Our target is a lattice parameter c of 50.2340 Å for Si3GeSn2C4 (R3m), within 0.0800 Å. We vary the pressure and calculate each setting with optB88-vdW in CP2K. We treat the settings as a discrete list: 0, 1.5, 3, 4.5 and 6 GPa. A run at any value outside this list is not possible.

At 0 GPa, our first run yields 51.1735 Å.

So far the result is too high. We know that pressure usually shortens the lattice parameters. This points us to 3 GPa, and the run there gives 50.2675 Å. With this value inside the tolerance, the search is complete after two runs.